Here we have 10 crystals that contain aluminium. We want one whose density is 5.071 g/cm³, give or take 0.300 g/cm³. The runs use PBEsol in Quantum ESPRESSO 7.5, one candidate at a time. The table gives the known mean atomic mass of each candidate.

\begin{tabular}{lr}
\hline
candidate & mean atomic mass (u) \\
\hline
AlGaIn4N6 (P3m1) & 53.34 \\
Al6CuPt3Rh2 (Cmmm) & 84.71 \\
Al2Ga2AsP3 (P3m1) & 45.16 \\
Al3Ni (R-3m) & 34.91 \\
LiAlPCl (P6\_3mc) & 25.09 \\
ScAlCu2 (Heusler) & 49.76 \\
Ta6AlPt (Pm-3) & 163.47 \\
Ti3TaAl2C2 (P3m1) & 50.32 \\
LiAl2Ir (Heusler) & 63.28 \\
AlRu (CsCl type) & 64.03 \\
\hline
\end{tabular}

We choose the next candidate with a rule from earlier results. For crystals that contain aluminium, the density is mostly higher when the mean atomic mass is higher. The search begins with Al6CuPt3Rh2, which gives 10.277 g/cm³. Too high. We need a lower mean atomic mass, so we take LiAlPCl (25.09 u). It gives 1.852 g/cm³. The straight line through the last two results reaches the target at a mean atomic mass of about 47.87 u, and ScAlCu2 (49.76 u) is closest among those left. It gives 5.771 g/cm³. Linear estimate puts the mean atomic mass at about 45.35 u, so Al2Ga2AsP3 (45.16 u) is next. It gives 3.596 g/cm³. The search is over, and it found nothing. By the results and the search rule, the mean atomic mass of the wanted crystal should be between 45.16 u and 49.76 u. No untried candidate has a value there. The best result was that of ScAlCu2, which gave 5.771 g/cm³.